Determination of the share of In replaced by Al that sets the lattice parameter b of In4SbAsP2 (Pmm2)

Target: a lattice parameter b of 8.3706 Å for In4SbAsP2 (Pmm2), within 0.0300 Å. Variable: share of In replaced by Al. Method: PET-OMat-S in UPET 0.3.1. Only the settings 0, 25, 50, 75 and 100 % are accessible to the calculations.

Starting point: 100 %, with a result of 8.1151 Å.
Because the starting setting lies at the edge of the range and its result is too low, the remaining settings all lie on one side. Of these, 50 % is run next and yields 8.3526 Å.
This is within the tolerance of the target, and the search stops after two runs.